Which of 10 crystals that contain tin has an elastic constant C44 of 64.8 GPa, to within 2.0 GPa? To answer this, the elastic constant C44 is calculated for one candidate at a time, with vdW-DF-cx in SIESTA.

The table below lists the volume per atom of each candidate, taken from earlier calculations.

| candidate | volume per atom (Å³) |
|---|---|
| Sn2PbSe2S (P3m1) | 27.12 |
| SrCdSnH2 (P3m1) | 18.61 |
| GeSn (zinc blende) | 29.61 |
| SnS2 (R-3m) | 23.25 |
| ZnAg2SnS4 (I-42m) | 23.04 |
| CsSnCl3 (cubic perovskite) | 34.79 |
| Ni2AgSn (Heusler) | 14.52 |
| Sn2SeS (R-3m) | 26.08 |
| GeSnPb2 (P-4m2) | 35.94 |
| Li2SnPb (P4/mmm) | 21.42 |

Among crystals that contain tin, a larger volume per atom has mostly gone together with a lower elastic constant C44 in earlier results, and this is used to choose among the candidates.

We start with SnS2. Its elastic constant C44 is 12.3 GPa. The result is below the target. We therefore move to a smaller volume per atom and take Ni2AgSn (14.52 Å³), which gives 86.6 GPa. The last two results, taken on a straight line, point to a volume per atom of about 17.08 Å³. We therefore take SrCdSnH2, whose volume per atom of 18.61 Å³ is nearest, and obtain 32.3 GPa. At this point the search stops. To fit, a crystal would need a volume per atom somewhere between 14.52 Å³ and 18.61 Å³, as the rule behind the search and the values obtained so far suggest. None of the untried candidates has a volume per atom in that interval. The nearest value was 86.6 GPa, for Ni2AgSn.